Searching crystals with the Heusler structure for a target lattice parameter a

This search goes through 11 crystals with the Heusler structure looking for a lattice parameter a of 6.3470 Å, within 0.0200 Å. We run PET-OMat-S in UPET 0.3.1 on one candidate at a time. The table gives the known mean atomic mass of each candidate.

| candidate | mean atomic mass (u) |
|---|---|
| TaAgIr2 | 168.3 |
| Ni2WSb | 105.7 |
| MnInNi2 | 71.8 |
| AlFe2Sn | 64.3 |
| Ti2PtMo | 96.7 |
| Li2AgGe | 48.6 |
| AlNi2Ag | 63.1 |
| CdRh2Sn | 109.2 |
| Ni2CuMo | 69.2 |
| TaRu2W | 141.7 |
| Al2CoAg | 55.2 |

Among crystals with the Heusler structure, a higher mean atomic mass has mostly gone with a larger lattice parameter a in earlier results, so that is our guide here.

Starting with Li2AgGe, we get a lattice parameter a of 6.2575 Å. The value is too low, so we went for AlNi2Ag, which has a higher mean atomic mass of 63.1 u. It gives 5.9396 Å. The rule of thumb did not hold for AlNi2Ag, whose result is further from the target. Other factors besides the mean atomic mass play a part, so we keep going. To bring the value up to the target, we chose a crystal with a higher mean atomic mass, namely TaRu2W at 141.7 u. The result is 6.2917 Å. The straight line through the last two results reaches the target at a mean atomic mass of about 154.0 u, so TaAgIr2, with 168.3 u, is next. It comes out at 6.3514 Å. With that, we have found the crystal we wanted, and no further candidates need checking.